Ba2IrO4 (I4/mmm): mean nearest-neighbour distance against biaxial strain in the (100) plane

At which biaxial strain in the (100) plane does the mean nearest-neighbour distance of Ba2IrO4 (I4/mmm) reach 2.224 Å, within 0.001 Å? Calculations with HSE06 in the unnamed code answer this. We can run at -0.8, 0, +0.8 and +1.6 %. No other settings are possible.

A run at 0 % comes first. It gives 2.208 Å.

So far the result is too low. Since stretching a crystal usually moves its atoms apart, the next run uses +1.6 %. The result is 2.224 Å. This falls within the tolerance of the target value, 2.224 Å. The search ends after two runs.